# Mean nearest-neighbour distance of Si2GeSnO8 (Imm2) as a function of share of Si replaced by Hf

The question addressed here is at which share of Si replaced by Hf the mean nearest-neighbour distance of Si2GeSnO8 (Imm2) comes to 1.946 Å within 0.010 Å. Calculations with PBEsol in the unnamed plane-wave code provide the answer. Calculations are available only at the settings 0, 25, 50, 75 and 100 %.

The first run, at 50 %, gives 1.865 Å.

The value is below the target, but one result cannot show how the setting should change. A second run at 0 % gives 1.805 Å.

The last step moved in the wrong direction, so the next run is made on the other side, at 100 %. It gives 1.975 Å.

The last two runs, joined by a straight line, point to roughly 83 %. At 75 %, the closest setting that can be used, the result is 1.920 Å.

The search ends without a setting that satisfies the tolerance. The results for 75 % and 100 %, adjacent among the available settings, bracket the target of 1.946 Å without falling within the tolerance of it. The closest result is 1.920 Å, obtained with 75 %. A straight line between the two results meets the target near 87 %.